# Target longitudinal speed of sound across crystals of three elements

The aim is to find, among 10 crystals of three elements, one with a longitudinal speed of sound of 6.75 km/s, within 0.10 km/s. Candidates are calculated one by one with MACE-MPA-0 in MACE 0.3.16.

Known mean atomic masses of the candidates:

| candidate | structure | mean atomic mass (u) |
|---|---|---|
| FePt2Mo | P4/mmm | 135.49 |
| Nb2AlGa5 | Cmmm | 70.18 |
| Zr6CO | P312 | 71.92 |
| Nb3InN4 | Pm-3m | 56.20 |
| Lu2HgS4 | spinel | 96.97 |
| CuRh2Te4 | spinel | 111.40 |
| Zr4NbN5 | I4/mmm | 52.78 |
| GaInN2 | P3m1 | 53.14 |
| MnCu3Sb2 | P4mm | 81.52 |
| CoNi2Pd | Cmmm | 70.68 |

Within crystals of three elements, earlier results indicate that the longitudinal speed of sound is mostly lower where the mean atomic mass is higher. This guides which candidate comes next. The search starts with Zr6CO, which gives 5.46 km/s. Since the result lies below the target, Zr4NbN5 comes next, with a lower mean atomic mass of 52.78 u. Its value is 7.53 km/s. Drawing a straight line through the two latest points gives a mean atomic mass near 59.99 u, so Nb3InN4 (56.20 u) is next. It gives 6.75 km/s. This is the crystal the search was looking for.